This search uses LDA in CP2K to find out at which share of Si replaced by Ge the lattice parameter b of Si5SnN8 (Pm) comes to 2.992 Å, within 0.010 Å. Runs can be done only at 0, 40, 60, 80 and 100 %, and at no other settings.

At 80 %, the first result is 3.072 Å.

That is above the target, and a single run does not show which way to move, so a second run is made at 100 %. It gives 3.098 Å.

By a linear estimate from the last two points, the target sits at about 18 %. The run at 0 %, the closest available, gives 2.969 Å.

Since the target falls between the results at 0 % and 80 %, we try 60 %, which lies in between. The result is 3.045 Å.

The results at 0 % and 60 % bracket the target. A run at 40 %, between them, gives 3.022 Å.

Between 0 % and 40 %, two adjacent settings, the result passes 2.992 Å, yet neither one lands within tolerance. The nearest is 0 %, giving 2.969 Å. A linear estimate places the crossing near 17 %.